Which pressure gives VMnAsP (P3m1) the maximum atomic spin moment we want

The question here is at which pressure the maximum atomic spin moment of VMnAsP (P3m1) reaches 1.784 μB, within 0.010 μB. We answer it with PBEsol calculations in VASP. Runs can only be done at the following settings: 0, 1.5, 3, 4.5 and 6 GPa.

The first result, at 0 GPa, is 1.884 μB. The first run already used the setting at one end of the range, and the result came out too high. That leaves only the settings on one side, so the next run uses 1.5 GPa, which gives 1.820 μB.

Drawing a straight line through the last two results puts the target near 2.3 GPa. We run the closest setting, 3 GPa, and get 1.761 μB. Between the neighbouring settings 1.5 GPa and 3 GPa, the result passes 1.784 μB, but neither run is close enough to count. The best we have is 3 GPa, with 1.761 μB. If the result changed linearly between the two, the target would be reached at about 2.4 GPa.